Aim: find the biaxial strain in its plane at which PbSeO3 (single layer) has an electron affinity of 1.61 eV, within 0.01 eV. The runs use PBE0@PBE in GPAW. The geometries used here come from an earlier relaxation with PBEsol. The set-up allows -1.5, 0, +1.5 and +3 % only, so any answer has to come from one of these.

First run at 0 %: 1.52 eV. That is too low, and one run does not show which way to go, so a second run is made at -1.5 %. It gives 1.46 eV.

That step made things worse, and the next run goes the other way, to +3 %. Result: 1.71 eV. By a linear estimate the target sits at about +1.2 %, so the next run is at the nearest available setting, +1.5 %. Result: 1.61 eV. Inside the tolerance, so no further runs are needed. Four runs in all.